For Al2Ge4O11 (P-1), the strain along [010] under uniaxial stress is sought at which the volume per atom amounts to 13.874 Å³, with a tolerance of 0.005 Å³. Calculations with rev-vdW-DF2 in VASP 6.6.1 serve to find it. The settings open to calculation are restricted to -1, -0.5, 0, +0.5 and +1 %.

At 0 %, the first run yields 13.828 Å³. Because the current result is too low and stretching a crystal usually gives it more volume, the search proceeds to +0.5 %. The value found there is 13.853 Å³.

A linear estimate from the last two runs places the target at about +0.92 %. The run is therefore made at +1 %, the nearest available setting, and yields 13.875 Å³. Since this falls within the tolerance, the search is complete, three runs having been made.